I am searching 11 crystals that contain cobalt for a transverse speed of sound of 1.6 km/s, within 0.1 km/s, calculating one candidate at a time with PET-OMat-S in UPET 0.3.1. Known beforehand for all candidates: the mean atomic mass, as follows.

```
candidate             mean atomic mass (u)
AlCo2Ni (C2/m)                        50.9
Mn3CoB4 (Pm)                          33.4
FeCoNiPt (Pmmm)                       92.1
Fe2CoPd (P-6m2)                       69.3
Fe2CoSn (F-43m)                       72.3
Co6NiAg (P-6m2)                       65.0
Co2PbAs2H2O10 (C2/m)                  37.5
Al2Co2Ag (R-3m)                       55.9
CoAg3 (Cu3Au type)                    95.6
TiCo8Mo3 (P3m1)                       67.3
FeCoNi6B4 (Amm2)                      42.5
```

I go by a trend among crystals that contain cobalt: a higher mean atomic mass usually comes with a lower transverse speed of sound.

Candidate 1 is Al2Co2Ag. Result: 2.7 km/s. That is too high, so next is a crystal with a higher mean atomic mass: Fe2CoSn, at 72.3 u. It gives 2.7 km/s. Above target. Next candidate: CoAg3, mean atomic mass 95.6 u, which is higher. It gives 1.6 km/s. CoAg3 comes out at 1.6 km/s, which meets the target of 1.6 km/s.